In this exercise we look for the pressure at which NaLiICl (R3m) has a lattice parameter c of 20.2721 Å, within 0.0300 Å. The calculations are done with CHGNet 0.3.0 in the chgnet package. Runs are available only at 0, 0.5, 1 and 2 GPa, and no intermediate settings may be used.

We begin at 0 GPa and obtain 20.4135 Å. At this stage the value is too high. It is known that pressure usually shortens the lattice parameters, and so the setting 0.5 GPa should bring the value closer to the target. The run gives 20.2835 Å. That is close enough to 20.2721 Å to meet the tolerance, and the search is therefore finished.